# CsPbCl3 (cubic perovskite): adjusting biaxial strain in the (001) plane to reach a chosen band gap

This section searches for the biaxial strain in the (001) plane that brings the band gap of CsPbCl3 (cubic perovskite) to 1.937 eV, within 0.007 eV. All runs use vdW-DF-C09 in SIESTA. Only the settings -1, -0.5, 0, +0.5 and +1 % are open to us for calculations.

We start at -0.5 % and obtain 1.828 eV.

Because the result is too low and one run gives no direction, we add a run at +0.5 %, which yields 1.918 eV.

The direction is right but the step is too small. At +1 %, further along, the result is 1.936 eV.

Since the value is within the tolerance, the search ends.

The following table summarises each run of this search in the order it takes place.

| strain (%) | band gap (eV) |
|---|---|
| -0.5 | 1.828 |
| 0.5 | 1.918 |
| 1 | 1.936 |